**Finding the pressure at which WS2 (P6_3/mmc) reaches a given lattice thermal conductivity at 300 K**

The task is to determine at which pressure the lattice thermal conductivity at 300 K of WS2 (P6_3/mmc) comes to 141 W/(m K) within 1 W/(m K). Each run is an r2SCAN+D3(BJ) calculation in VASP. In this exercise the calculations can be carried out only at the settings 0, 2, 4 and 6 GPa, so the answer must be chosen from among these values.

At 0 GPa, the starting point, the result is 133 W/(m K). With the first setting taken from one end of the range, the value it gives is too low, and so the search can only continue in one direction. Moving on to 2 GPa, we obtain 137 W/(m K).

From a linear estimate through the last two runs, the target should lie near 4.0 GPa. The closest setting on offer is 4 GPa, which gives 141 W/(m K). That is close enough to 141 W/(m K) to meet the tolerance, and the search is therefore finished.